Search among 16 crystals of space group R3m for a maximum zone-centre phonon frequency without LO shift of 244.1 cm⁻¹, within 20.0 cm⁻¹. Each candidate is calculated separately with MACE-MPA-0+D3(BJ), using MACE.

For each candidate, the mean atomic mass is already available:

```
candidate    mean atomic mass (u)
ZrSnPb2O6                    72.0
Al6GaP7                      32.0
CuSiSbS                      61.4
CdHgSeS                     106.0
InSbTe2Se                   114.2
AgAuBr2O8                    49.4
Hg4Te3Se                    158.0
Ga3BP4                       43.0
In5SbAs2P2                   90.8
SiGeSn2O8                    38.8
ScSb3Te2Se4                  98.1
InTlP2                       95.3
Al4GaSb4P                    69.6
Ti2Pt2SiGe                   97.8
Zn3Cd2Se2S3                  67.5
GaInS2                       62.2
```

Within crystals of space group R3m, earlier results show that candidates with a higher mean atomic mass mostly have a lower maximum zone-centre phonon frequency without LO shift. The next candidate is chosen accordingly. SiGeSn2O8 is calculated first and gives 1033.2 cm⁻¹. To lower the result, Hg4Te3Se is taken next, with a higher mean atomic mass of 158.0 u. It gives 153.6 cm⁻¹. Too low, so a lower mean atomic mass is chosen: CdHgSeS, at 106.0 u. Result: 236.8 cm⁻¹. This crystal meets the target 244.1 cm⁻¹ within the tolerance, so it is the one sought. The search ends after three runs.